To find which of 10 crystals that contain indium has a Debye temperature of 232 K within 10 K, calculations with PET-OMat-S in UPET 0.3.1 were carried out candidate by candidate. Earlier calculations have provided the mean nearest-neighbour distance for each candidate. These values are given below.

\begin{tabular}{lrr}
\hline
candidate & structure & mean nearest-neighbour distance (Å) \\
\hline
In8As5P3 & Amm2 & 2.62 \\
Sc3Al3In2N8 & Pm & 1.99 \\
Sc2Ga3InN6 & Pm & 2.16 \\
In3NiAg & P3m1 & 2.74 \\
Sc2AlInN4 & C2/m & 2.17 \\
In2Cu9Sn & P-3m1 & 2.72 \\
InCo & CsCl type & 2.71 \\
Sc3Al3In5BN12 & P31m & 1.94 \\
YIn3C3 & P6\_3/mmc & 2.34 \\
ScAlIn2N4 & R3m & 2.23 \\
\hline
\end{tabular}

In the search, use was made of the tendency, seen in earlier results for crystals that contain indium, of a larger mean nearest-neighbour distance to go mostly with a lower Debye temperature. The calculation for ScAlIn2N4, taken first, gave 590 K. A crystal with a larger mean nearest-neighbour distance was needed after this high value, and In3NiAg, at 2.74 Å, was calculated, giving 216 K. By a linear estimate from the two latest results, the target corresponds to a mean nearest-neighbour distance of about 2.72 Å. The closest remaining candidate, In2Cu9Sn at 2.72 Å, yielded 261 K. The search was concluded without a match. On the basis of the results obtained and the rule by which the search was guided, the sought crystal would be expected to have a mean nearest-neighbour distance between 2.72 Å and 2.74 Å, but none of the remaining untried candidates falls in that range. The closest value found was that of In3NiAg, at 216 K.